### Finding the strain along [110] under uniaxial stress that gives BaIn2 (P4/nmm) its wanted volume per atom

For BaIn2 (P4/nmm), we search for the strain along [110] under uniaxial stress that yields a volume per atom of 32.91 Å³ within 0.04 Å³, running PET-OMAD-S calculations in UPET. We restrict the runs to -4.5, -3, -1.5 and 0 %, and no intermediate settings are computed.

The first run, at 0 %, gives 33.17 Å³. The value so far is too high. Since stretching a crystal usually gives it more volume, the search moves to -3 %, which gives 32.65 Å³. From the last two runs, a linear estimate gives about -1.5 %. The nearest setting we can use is -1.5 %, which yields 32.90 Å³. The value now falls within the tolerance, which ends the search after three runs.